This section determines the strain along the line at right angles to a shortest lattice vector under uniaxial stress at which the ionisation energy of MoSe2 (single layer) reaches 5.320 eV, within 0.004 eV. The question is answered by calculations with PBEsol in GPAW. The set of permitted settings comprises -2.4, -1.2, 0, +1.2 and +2.4 % and nothing beyond these.

The starting point is +2.4 %, which gives 5.410 eV. Because the initial run employed an extreme setting and its result exceeded the target, the search can continue in one direction only. The setting +1.2 % is taken next and yields 5.386 eV.

A straight line fitted to the last two values meets the target at approximately -2.1 %. The run at -2.4 %, the setting closest to this estimate, returns 5.320 eV. The value falls within the accepted tolerance, which brings the search to an end after three runs.